In8Sb7As (Fmm2): setting the volume per atom by share of In replaced by Al

Target: a volume per atom of 28.34 Å³ ± 0.20 Å³ for In8Sb7As (Fmm2), by adjusting the share of In replaced by Al. Calculations: PBEsol, VASP. The calculations can be run at 0, 25, 50, 87.5 and 100 % and at no other settings.

We start at 50 % and obtain 30.95 Å³. Too high, but one run alone gives no direction. A second run at 25 % gives 32.31 Å³. A linear estimate from the last two points puts the target near 98 %. We run at 100 %, the closest setting, and get 28.46 Å³. The result lies within the tolerance, and the search ends after three runs.